Which of 10 films with (11-20) faces that contain ruthenium has a surface energy of 2.5 J/m², within 0.1 J/m²? Candidates are calculated one at a time with PBEsol in the unnamed code.

From earlier calculations, the mean nearest-neighbour distance of each candidate is known. The values are given in the following table.

<table>
<tr><th>candidate</th><th>crystal structure</th><th>film</th><th>mean nearest-neighbour distance (Å)</th></tr>
<tr><td>CoRu3Mo3(11-20)</td><td>R3m</td><td>6.7 Å</td><td>2.513</td></tr>
<tr><td>Co3Ni2Ru(11-20)</td><td>P3m1</td><td>6.3 Å</td><td>2.377</td></tr>
<tr><td>RuO3(11-20)</td><td>P6_322</td><td>11.8 Å</td><td>1.822</td></tr>
<tr><td>Co3Ru4(11-20)</td><td>R-3m</td><td>6.5 Å</td><td>2.449</td></tr>
<tr><td>RuW(11-20)</td><td>R-3m</td><td>8.3 Å</td><td>2.583</td></tr>
<tr><td>CaRu2O6(11-20)</td><td>P-31m</td><td>10.4 Å</td><td>1.912</td></tr>
<tr><td>TiNbAl2Ru4(11-20)</td><td>R-3m</td><td>10.7 Å</td><td>2.563</td></tr>
<tr><td>V2Ru3Ge2(11-20)</td><td>R3m</td><td>4.1 Å</td><td>2.363</td></tr>
<tr><td>BaRu2O6(11-20)</td><td>P-31m</td><td>7.9 Å</td><td>1.925</td></tr>
<tr><td>Co2RhRu2(11-20)</td><td>R3m</td><td>6.5 Å</td><td>2.447</td></tr>
</table>

Earlier results for films with (11-20) faces that contain ruthenium show that those with a larger mean nearest-neighbour distance mostly have a higher surface energy. This was used to guide the choice.

The first candidate is Co2RhRu2(11-20), with a surface energy of 2.9 J/m². Because the result is too high, V2Ru3Ge2(11-20) is calculated next, as its mean nearest-neighbour distance of 2.363 Å is smaller. It gives 2.2 J/m². A straight line through the last two results puts the target at a mean nearest-neighbour distance of about 2.399 Å. Of the crystals left, Co3Ni2Ru(11-20) comes nearest, at 2.377 Å, and gives 2.9 J/m². Based on the results and the rule used to guide the search, the crystal sought should have a mean nearest-neighbour distance between 2.363 Å and 2.377 Å. None of the remaining candidates falls within these limits, so the search was stopped. The nearest value came from V2Ru3Ge2(11-20) (2.2 J/m²).